The search covers 12 crystals of two elements and seeks a density of 8.0 g/cm³, within 0.3 g/cm³. Each step is one LDA calculation in VASP.

The table lists the known mean atomic mass of each candidate.

```
candidate	mean atomic mass (u)
Si7Sn (Pm)	39.41
Ni2Ru (Amm2)	72.82
Fe3Au (Cu3Au type)	91.13
ZrRu (CsCl type)	96.15
SnO2 (P6_422)	50.24
SiGe (P3m1)	50.36
BiI (rock salt)	167.94
HfS2 (Pca2_1)	80.87
Nb6C5 (C2/m)	56.14
BeS (zinc blende)	20.54
CdCo (P6/mmm)	85.67
Li2Se (antifluorite)	30.95
```

For crystals of two elements, a higher mean atomic mass has mostly gone with a higher density in earlier results, and the choice follows this. First candidate: Li2Se, with 3.1 g/cm³. Too low, so next a crystal with a higher mean atomic mass: Fe3Au, at 91.13 u. It gives 12.3 g/cm³. A linear estimate puts the target at a mean atomic mass of about 63.00 u. Nb6C5, at 56.14 u, is the nearest remaining candidate and gives 7.9 g/cm³. This is the crystal sought, and the search stops here after three runs.